Which of these 13 crystals that contain tin has a density of 6.8 g/cm³, within 0.2 g/cm³? We find out by calculating one candidate after another with RPBE in VASP. Known beforehand, the mean atomic mass of the candidates:

```
candidate           mean atomic mass (u)
ZrHfGeSnO8 (I-4)                    49.1
HfRuSn2O6 (P4/mmm)                  61.3
Ni4Si3Sn (R3)                       54.7
TiSnO4 (Cmmm)                       38.4
Ti2SnO6 (C222)                      34.5
SnO2 (rutile)                       50.2
CuSn (CsCl type)                    91.1
Si3Sn5 (P-43m)                      84.7
Al2Sn (P6_222)                      57.6
CuAuSn2 (Pnnm)                     124.5
Si3Sn2Pb3 (P3m1)                   117.9
Pd3Sn (Cu3Au type)                 109.5
CoCuSn2 (Pnnm)                      90.0
```

The choice is guided by earlier results for crystals that contain tin, in which a higher mean atomic mass mostly meant a higher density.

1. CoCuSn2 first. Its density is 8.1 g/cm³.
2. Too high, so we go to a lower mean atomic mass: HfRuSn2O6 (61.3 u), which gives 7.5 g/cm³.
3. Too high. So next a crystal with a lower mean atomic mass: SnO2, whose mean atomic mass is 50.2 u. It gives 6.5 g/cm³.
4. On a straight line through the last two points, the target needs a mean atomic mass of roughly 53.5 u. Nearest among those left: Ni4Si3Sn, at 54.7 u. It gives 6.9 g/cm³.

This is the crystal that was sought, with a value matching 6.8 g/cm³.